The question addressed is which share of Ni replaced by Ru brings the formation energy of Ni4SiGe (Pmn2_1) to -0.274 eV/atom, within 0.008 eV/atom. Answers are obtained from r2SCAN calculations carried out in the unnamed plane-wave code. Calculations are available only at the following settings: 0, 25, 62.5, 75 and 100 %.

A first calculation is made at 75 % and returns -0.240 eV/atom.
The value is too high. Since one run alone does not indicate the direction, a further calculation is performed at 62.5 %. It yields -0.273 eV/atom.
The result lies within the tolerance, so the search is concluded.